**Picking out one of the crystals of four elements by its density of states near the Fermi level**

The goal is a density of states near the Fermi level of 0.811 states/eV per atom, with a tolerance of 0.020 states/eV per atom, among 8 crystals of four elements. We work through them one by one with LDA (VWN) calculations in FLEUR. Just so it's clear, the relaxation of the structures was done earlier, with r2SCAN+rVV10.

What we already know for every candidate is the mean atomic mass, listed here.

```
candidate          mean atomic mass (u)
GaGe2BiTe5 (P3m1)                118.00
TaWTeS3 (P3m1)                    98.09
Hf2TeSe2S (P3m1)                 112.43
Pt2TeSe2S (P3m1)                 117.96
GaGe2BiSe5 (P3m1)                 90.98
BaPbAsCl (Pmm2)                  113.73
TiNbTeSe3 (P3m1)                  84.21
TaReTeS3 (P3m1)                   98.49
```

Among crystals of four elements, a higher mean atomic mass has mostly gone with a lower density of states near the Fermi level in earlier results, so we can use the mean atomic mass as a guide.

Let's begin with TaWTeS3. Its density of states near the Fermi level is 0.449 states/eV per atom. The value is below the target, so we move to TiNbTeSe3, with its lower mean atomic mass of 84.21 u. It gives 0.801 states/eV per atom. This result falls within the tolerance, which makes this crystal the one being looked for.